This part looks for the biaxial strain in the (001) plane that gives CeO2 (fluorite) a density of 7.04 g/cm³, within 0.01 g/cm³. All runs use PBEsol in CP2K 2026.2. The settings we can compute are limited to -1.5, -0.75, 0, +0.75 and +1.5 %.

At 0 %, the first run gives 7.19 g/cm³.

So far the result is too high. We know that stretching a crystal usually lowers its density, and that points the search toward +1.5 %. The run with +1.5 % gave 7.04 g/cm³.

That is within the tolerance, so the search stops here.